Objective: a volume per atom of 16.47 Å³ ± 0.02 Å³ for Li3Sb (Fm-3m), reached by adjusting the strain along [110] under uniaxial stress. Method: PBEsol+D3, run in SIESTA. No settings other than -1.6, -0.8, 0, +0.8 and +1.6 % can be run.

At 0 %, the first calculation yields 16.56 Å³. The result so far is too high, and stretching a crystal usually gives it more volume. On that basis the search continues with −1.6 %, which returns 16.40 Å³. A straight line through the two latest points meets the target near −0.90 %, so −0.8 % is chosen. Result: 16.48 Å³. This is within tolerance of the target, and the search ends.